Calculations with PBE in Quantum ESPRESSO 7.5 were performed for one candidate at a time, in order to identify among 15 crystals of space group P-6m2 that contain nitrogen one whose density is 7.9 g/cm³, within 0.4 g/cm³.

Known values of mean atomic mass for the candidates are given in the table.

```json
[
  {"candidate": "NbMo3N4", "mean atomic mass (u)": 54.6},
  {"candidate": "Be2InN2Cl", "mean atomic mass (u)": 32.7},
  {"candidate": "ScBe2N2Cl", "mean atomic mass (u)": 21.1},
  {"candidate": "HfTiN2", "mean atomic mass (u)": 63.6},
  {"candidate": "Nb2WCN2", "mean atomic mass (u)": 68.3},
  {"candidate": "TiNb2CN2", "mean atomic mass (u)": 45.6},
  {"candidate": "HfTaN2", "mean atomic mass (u)": 96.9},
  {"candidate": "Nb2MoN3", "mean atomic mass (u)": 54.0},
  {"candidate": "NbVN2", "mean atomic mass (u)": 43.0},
  {"candidate": "Zr3RuN4", "mean atomic mass (u)": 53.8},
  {"candidate": "CrW2N3", "mean atomic mass (u)": 76.9},
  {"candidate": "TiNb2MoN4", "mean atomic mass (u)": 48.2},
  {"candidate": "TaWN2", "mean atomic mass (u)": 98.2},
  {"candidate": "ZnGeN2", "mean atomic mass (u)": 41.5},
  {"candidate": "MgZnNF", "mean atomic mass (u)": 30.7}
]
```

Earlier results for crystals of space group P-6m2 that contain nitrogen show that those with a higher mean atomic mass mostly have a higher density. This relation was used to guide the choice of candidates.

The calculation for ZnGeN2, taken first, gave 6.0 g/cm³. This result is too low, so a candidate with a higher mean atomic mass was taken next: Zr3RuN4, with a mean atomic mass of 53.8 u. It gave 7.7 g/cm³. The search was accordingly concluded, this crystal being the one that was looked for.